For Rb6BiAs (P4/mmm), which pressure gives a change in volume per atom of -22.5 %, within 0.8 %? We answer this with calculations in Quantum ESPRESSO, using PBE. A run may be requested at 1.5, 3, 4.5 and 6 GPa, but not at any other setting.

A first calculation at 6 GPa yields -25.8 %.

With the first run already at an end of the range and its value too low, there was just one direction left to go. Moving that way to 4.5 GPa gave -22.0 %.

The result falls within the tolerance, so no further runs are needed. In all, two runs were made.

If we interpolate between the runs, the value of exactly -22.5 % corresponds to about 4.70 GPa.